**Determining the pressure that yields a target lattice parameter b in AlB2N3 (Fmm2)**

The aim is to determine the pressure at which the lattice parameter b of AlB2N3 (Fmm2) reaches 8.184 Å to within 0.001 Å. The question is addressed through calculations with rVV10 in Quantum ESPRESSO 7.5. Runs were possible at 0, 1, 2 and 3 GPa only, and the discussion below is confined to these settings.

At 1 GPa, the initial calculation yields a value of 8.187 Å.

At 2 GPa, the calculation gives 8.183 Å. This setting was selected because the preceding value was too high and because pressure usually shortens the lattice parameters.

With 8.183 Å at 2 GPa, the target of 8.184 Å is met, and the search ends after two runs.